The task was to find, among 11 crystals of space group P31m, one whose band gap was 2.859 eV within 0.100 eV. Candidates were calculated one at a time with PBEsol in VASP.

From earlier calculations, the candidates had the following values of mean nearest-neighbour distance:

```
candidate	mean nearest-neighbour distance (Å)
Si5Ge4Sn3	2.4648
Mg5ZnO6	1.9714
MgCd5O6	2.1013
Ga3In3Sb5P	2.5811
Zn6Cd6Te2SeS9	2.4044
Zn3SeS2	2.3371
Be5CdTe6	2.4562
TaVCN	2.1295
Al6Sb3AsP2	2.4661
Al5InN6	1.9082
Pt3TeSe5	2.5364
```

For crystals of space group P31m, a larger mean nearest-neighbour distance had mostly come with a smaller band gap in earlier results, so the search followed that trend.

First, Al5InN6 was calculated and gave 3.012 eV. Too high: the next choice was Mg5ZnO6, whose mean nearest-neighbour distance was larger at 1.9714 Å. The result was 2.914 eV. This crystal was the one sought, which ended the search.